Among 10 films with (111) faces that contain chlorine, we look for one with an ionisation energy of 6.56 eV within 0.05 eV. The ionisation energy is calculated for one candidate at a time with PBEsol in GPAW.

The table below gives the mean nearest-neighbour distance of each candidate. All values come from earlier calculations.

| candidate | crystal structure | film | mean nearest-neighbour distance (Å) |
|---|---|---|---|
| SrCl2(111) | fluorite | 16.0 Å | 2.9897 |
| Cs2TiCl6(111) | Fm-3m | 17.6 Å | 2.6132 |
| Cs2GeCl6(111) | Fm-3m | 17.7 Å | 2.5926 |
| Si3Cl(111) | – | 9 Å, H-capped, Cl at the surface | 2.2115 |
| CaClF(111) | – | 8 Å, F at the surface | 2.7776 |
| Rb2TiCl6(111) | Fm-3m | 17.1 Å | 2.5829 |
| Cs2TeCl6(111) | Fm-3m | 12.0 Å | 2.7761 |
| Rb2PdCl6(111) | Fm-3m | 22.7 Å | 2.5682 |
| CaCl2(111) | – | 8 Å, Cl at the surface | 2.8625 |
| Ge3Cl(111) | – | 10 Å, H-capped, Cl at the surface | 2.3084 |

We rely on a trend found in earlier results for films with (111) faces that contain chlorine. A larger mean nearest-neighbour distance there mostly comes with a higher ionisation energy. This trend informs which candidate to try. The search starts with Si3Cl(111), which gives 5.67 eV. Too low a result calls for a larger mean nearest-neighbour distance. The candidate Cs2TiCl6(111), at 2.6132 Å, gives 6.59 eV. The crystal therefore meets the target. No further candidates were examined.